Finding a target maximum zone-centre phonon frequency without LO shift among crystals that contain magnesium

Among 11 crystals that contain magnesium, I looked for one with a maximum zone-centre phonon frequency without LO shift of 570.88 cm⁻¹ to within 20.00 cm⁻¹, running SevenNet-0 in SevenNet on one candidate after the other. Here is the mean atomic mass for all candidates, which was known beforehand.

<table>
<tr><th>candidate</th><th>structure</th><th>mean atomic mass (u)</th></tr>
<tr><td>MgZn2CdS4</td><td>P3m1</td><td>49</td></tr>
<tr><td>MgTiB4</td><td>Pmmm</td><td>19</td></tr>
<tr><td>MgAu</td><td>CsCl type</td><td>111</td></tr>
<tr><td>MgZrCdGeO6</td><td>R3</td><td>40</td></tr>
<tr><td>MgZr3</td><td>Pm-3n</td><td>74</td></tr>
<tr><td>Mg4Zn3O7</td><td>R-3m</td><td>29</td></tr>
<tr><td>MgCdPt4</td><td>P-6</td><td>153</td></tr>
<tr><td>MgGe2PbN4</td><td>Cm</td><td>54</td></tr>
<tr><td>MgPt4Sn</td><td>F-43m</td><td>154</td></tr>
<tr><td>Mg3ZnS4</td><td>Cmmm</td><td>33</td></tr>
<tr><td>MgPdO2</td><td>Pmna</td><td>41</td></tr>
</table>

Among crystals that contain magnesium, a higher mean atomic mass has mostly gone with a lower maximum zone-centre phonon frequency without LO shift in earlier results, so the next candidate is chosen accordingly.

First up is MgZr3. Its maximum zone-centre phonon frequency without LO shift comes out at 220.64 cm⁻¹. To bring the value up, the next candidate has a lower mean atomic mass: MgTiB4 (19 u). The result is 841.98 cm⁻¹. Drawing a straight line through the last two results gives a mean atomic mass of roughly 43 u. The closest remaining match is MgPdO2 at 41 u, with a result of 561.64 cm⁻¹. With this result inside the tolerance, the search is complete after three runs.